## Finding a crystal with a given formation energy among crystals of space group Fm-3m that contain tungsten

The task is to pick, from 10 crystals of space group Fm-3m that contain tungsten, one with a formation energy of 0.414 eV/atom, allowing 0.100 eV/atom either way. The formation energy of each candidate is calculated with PBEsol in VASP, one at a time. Here are the candidates with their mean atomic mass, which is known in advance.

| candidate | mean atomic mass (u) |
|---|---|
| Ti3W | 81.86 |
| Au7W | 195.33 |
| Sr2MnWO6 | 51.00 |
| Cr3W | 84.96 |
| TaW3 | 183.12 |
| RbW2O6 | 61.02 |
| Rh7W | 113.03 |
| CrW3 | 150.88 |
| In3W | 132.07 |
| Ba2MnWO6 | 60.94 |

For crystals of space group Fm-3m that contain tungsten, earlier results show that the mean atomic mass and the formation energy mostly rise together, so that a higher mean atomic mass goes with a higher formation energy. We used this trend to pick the next candidate. First we calculate RbW2O6, which gives -2.203 eV/atom. Since we are below the target, we look for a higher mean atomic mass. For TaW3 it is 183.12 u, and the result is -0.090 eV/atom. We need to bring the value up, so the next crystal should have a higher mean atomic mass. We pick Au7W (195.33 u) and get 0.355 eV/atom. This crystal fulfils the target of 0.414 eV/atom. It is the one we were looking for, found after three runs.